**Choosing biaxial strain in the (0001) plane to set the density of Al4C3 (R-3m)**

At which biaxial strain in the (0001) plane does the density of Al4C3 (R-3m) reach 3.01 g/cm³, within 0.01 g/cm³? I answer this with PET-OMat-S calculations in UPET. I can run calculations only at the following settings: -2.4, -1.6, -0.8 and 0 %.

At -2.4 %, the result is 3.05 g/cm³. So far the result is too high. Because stretching a crystal usually lowers its density, the next run used -1.6 %. It gives 3.01 g/cm³. That is within the tolerance, so the search ends here.